### On the biaxial strain in its plane required for a target minimum direct gap in ZrHfSe6 (single layer)

For ZrHfSe6 (single layer), the biaxial strain in its plane is sought at which the minimum direct gap comes to 0.79 eV, with a tolerance of 0.02 eV. Each run uses PBE as implemented in GPAW. The calculations used structures previously relaxed with PBEsol. The available runs are restricted to the settings 0, +1, +2 and +3 %.

The search starts at +1 %, where the result is 0.60 eV. As the value is too low and its dependence on the setting is not yet known, the next run is placed at +2 %. It gives 0.73 eV.

The last step brought the result closer without reaching the target. A further step to +3 % gives 0.79 eV. This meets the target within the tolerance, and the search is concluded.